Ge (diamond): adjusting strain along [001] under uniaxial stress to reach a set volume per atom

Goal: a volume per atom of 24.201 Å³ (within 0.020 Å³) for Ge (diamond), reached by changing the strain along [001] under uniaxial stress. Calculations were done with PBE in GPAW 26.7.0. Runs were only possible at -2, -1, 0, +1 and +2 %.

A first run was made at 0 % and gave 23.975 Å³. Because stretching a crystal usually gives it more volume and the last result was too low, the next setting followed directly: +1 %. Its run gave 24.087 Å³.

A straight line through the last two runs reached the target at about +2.0 %. The nearest available setting was +2 %, which gave 24.209 Å³. It lay within the tolerance, and the search stopped there.

The runs described above are collected in the following table, in the order they were made.

```
strain (%),volume per atom (Å³)
0,23.975
1,24.087
2,24.209
```